# Finding the biaxial strain in the (11-20) plane that gave Si3Ge2 (R-3m) a set density

The question was at which biaxial strain in the (11-20) plane the density of Si3Ge2 (R-3m) came to 3.392 g/cm³, within 0.010 g/cm³. This was answered by PET-OMAD-S calculations in UPET. Settings available for the runs: 0, +1.5, +3 and +4.5 %. Nothing in between could be run.

Run 1 was made at 0 % and gave 3.623 g/cm³. Result too high. Because stretching a crystal usually lowers its density, the search moved to +1.5 %, which returned 3.545 g/cm³. A linear estimate placed the target at about +4.4 %. The run was made at +4.5 % instead, as the nearest possible setting, and gave 3.391 g/cm³. This result was close enough to the target of 3.392 g/cm³, within the tolerance, and the search was finished.